For Ga6PN5 (P31m), the volume per atom depends on biaxial strain in the (0001) plane. The aim is a value of 13.26 Å³, within 0.01 Å³. The calculations are done with MACE-MPA-0 in MACE. The settings at which a calculation may be performed are restricted to 0, +0.5, +1 and +1.5 %.

The first run is at +0.5 %. It gives 13.07 Å³.

So far the result was too low. It is known that stretching a crystal usually gives it more volume. That pointed to +1.5 % as the next setting. The run gave 13.26 Å³. The target is met within the tolerance. That ends the search after two runs.